For Al3GaO6 (R3), we look for the shear strain between [1-100] and [11-20] at which the band gap comes to 6.283 eV within 0.009 eV. All runs use HSE06 and are done in the unnamed code. The crystal structures were relaxed beforehand with PBE. Runs can be done at 0, +2.25, +4.5 and +6.75 %, but not at any setting in between or beyond.

At 0 %, the first result is 6.391 eV. Starting at one end of the range gave a value above what we want. From here the search can only go one way, so we try +2.25 %. The result is 6.357 eV.

Drawing a straight line through the last two points puts the target near +7.1 %, so we run at +6.75 %, the closest setting available, and get 6.218 eV. From a straight line through the two latest results, the target should be reached at about +4.6 %. Running at +4.5 %, the nearest option, gives 6.288 eV. This result is close enough, so no further runs are needed.